Using VASP 6.6.1 with r2SCAN, we calculate the mean nearest-neighbour distance of 13 crystals that contain carbon, one at a time, looking for a value of 2.272 Å within 0.020 Å. We already know the mean atomic mass of all the candidates. The values are listed below.

| candidate | structure | mean atomic mass (u) |
|---|---|---|
| TiNb3CN3 | P4/mmm | 48 |
| Si3GeC2 | P6_3mc | 30 |
| Si2GeSnC | Cm | 52 |
| Nb2MoCN2 | P3m1 | 54 |
| Zr3HfNbC3N2 | Imm2 | 61 |
| Si4GeSn2C3 | Cm | 46 |
| SiC2 | Imm2 | 17 |
| Fe3GeC | Pm-3m | 50 |
| HfTi4CN4 | R3m | 44 |
| Ti3CN2 | C2/c | 31 |
| Si3SnC4 | Cm | 31 |
| Ag2BC | P-6m2 | 60 |
| Zr4NbC3N2 | Imm2 | 52 |

Among crystals that contain carbon, a higher mean atomic mass has mostly gone with a larger mean nearest-neighbour distance in earlier results. This helps us decide which candidate to try.

We start with Nb2MoCN2. Its mean nearest-neighbour distance is calculated to be 2.158 Å. Too low. A higher mean atomic mass should help, so Zr3HfNbC3N2 is next, with a mean atomic mass of 61 u. It gives 2.265 Å. This crystal meets the requirement, so no further candidates need to be checked.